The mean nearest-neighbour distance of LiBr (wurtzite) should come to 2.4550 Å, within 0.0020 Å. The thickness of a film with (10-10) faces that achieves this is sought with PET-OMAD-S in UPET 0.3.1. Runs are possible only at 3.6, 7.2, 10.7 and 14.3 Å.

At 7.2 Å, the first result is 2.4318 Å.
The value falls short of the target. To find the direction, a second run is made at 3.6 Å. Result: 2.4257 Å.
That moved away from the target. On the other side, at 10.7 Å, the value is 2.4555 Å.
Here the search ends, since the result is within the tolerance.